### Selection among films that contain indium by ionisation energy

Problem: from 9 films that contain indium, find a crystal with an ionisation energy of 6.56 eV (tolerance 0.07 eV). The ionisation energy is computed with PBE+D3(BJ) in CP2K 2026.2 for one candidate at a time.

For each candidate, the table lists the mean nearest-neighbour distance obtained in earlier calculations.

<table>
<tr><th>candidate</th><th>crystal structure</th><th>film</th><th>mean nearest-neighbour distance (Å)</th></tr>
<tr><td>AlInO3(001)</td><td>C2/m</td><td>11.7 Å</td><td>1.84</td></tr>
<tr><td>In5SbAs2P2(100)</td><td>Imm2</td><td>4.4 Å</td><td>2.59</td></tr>
<tr><td>InAs(110)</td><td>zinc blende</td><td>8.6 Å</td><td>2.65</td></tr>
<tr><td>InP(110)</td><td>zinc blende</td><td>12.6 Å</td><td>2.55</td></tr>
<tr><td>AlGa2In3As3P3(10-10)</td><td>P31m</td><td>18.5 Å</td><td>2.46</td></tr>
<tr><td>AlGaInSb3(11-20)</td><td>P3m1</td><td>4.4 Å</td><td>2.68</td></tr>
<tr><td>In2O3(0001)</td><td>R-3c</td><td>9.8 Å</td><td>2.11</td></tr>
<tr><td>InN(11-20)</td><td>wurtzite</td><td>7.1 Å</td><td>2.13</td></tr>
<tr><td>In2Si2O7(110)</td><td>C2/m</td><td>10.3 Å</td><td>1.73</td></tr>
</table>

For films that contain indium, earlier results suggest that a larger mean nearest-neighbour distance usually comes with a lower ionisation energy, so the choice follows that trend.

The search begins with In2Si2O7(110), and the result is 7.39 eV. The result is above the target. The next candidate should have a larger mean nearest-neighbour distance, and In2O3(0001) (mean nearest-neighbour distance 2.11 Å) gives 6.53 eV. The search ends here after two runs: this crystal meets the target.